The aim is to find, among 14 crystals that contain zirconium, one with a volume per atom of 9.792 Å³, within 0.300 Å³. Candidates are calculated one after the other with SCAN in VASP 6.6.1. The candidates and their known mean atomic masses:

```
candidate,structure,mean atomic mass (u)
Zr2TiNb2N5,R-3m,49
ZrWN,P3m1,96
Zr3N4,Fd-3m,47
Zr2HfWSi4,Pm,82
Zr2TiTaN2,Amm2,73
ZrTi5N6,C2/m,35
CaZrAl2O6,R32,28
Zr5Al2C3,R-3m,55
ZrPd3,Cu3Au type,103
Zr2GaSb3,P-4m2,103
ZrWGe,P3m1,116
ZrSiC2,P6_3mc,36
BaSrZrSnO6,I-4,53
ZrHfPb2O6,Fm-3m,78
```

Among crystals that contain zirconium, a higher mean atomic mass has mostly gone with a larger volume per atom in earlier results. The search uses this as a guide. First, Zr2TiTaN2 is calculated. Result: 14.373 Å³. Since the value is above the target, the search moves to a lower mean atomic mass. ZrTi5N6, at 35 u, yields 9.947 Å³. This matches 9.792 Å³ within the tolerance. The search ends here.